# A target shear modulus among crystals of space group Imm2 that contain nitrogen

We search 17 crystals of space group Imm2 that contain nitrogen for a shear modulus of 66.6 GPa, with a tolerance of 5.0 GPa. Candidates are calculated one by one using PET-MAD-S 1.6 in UPET.

The table below lists the formation energy of each candidate from earlier calculations.

| candidate | formation energy (eV/atom) |
|---|---|
| TiMoN2 | -1.2359 |
| ZrHfTiN3 | -1.9362 |
| Hf2NbCN2 | -1.4978 |
| Zr2HfCN2 | -1.7290 |
| Ge3Sn3N8 | 0.0697 |
| Zr3HfNbC3N2 | -1.3818 |
| Al3Ga2P4N | -0.6106 |
| HfTi2CN2 | -1.7026 |
| Al2Ga2InN5 | -0.9100 |
| Ga5P4N | -0.4390 |
| Zr3Hf2SiCN3 | -1.3755 |
| Ti2MoCN2 | -1.2352 |
| Zr3HfTiN5 | -1.9448 |
| AlIn2As2N | -0.2886 |
| TaNb2CN2 | -1.0306 |
| GaIn2N3 | -0.2692 |
| Al2Ga3Sb3N2 | -0.1474 |

Among crystals of space group Imm2 that contain nitrogen, a higher formation energy has mostly gone with a lower shear modulus in earlier results. The search uses this to choose candidates.

Starting with Zr3HfTiN5, we get 134.8 GPa. Since the value is above the target, the next choice is TaNb2CN2, whose formation energy is higher at -1.0306 eV/atom. The result is 126.2 GPa. This is too high, so the next candidate has a higher formation energy: GaIn2N3, with -0.2692 eV/atom. It gives 68.4 GPa. The search ends with this crystal, which meets the target after three runs.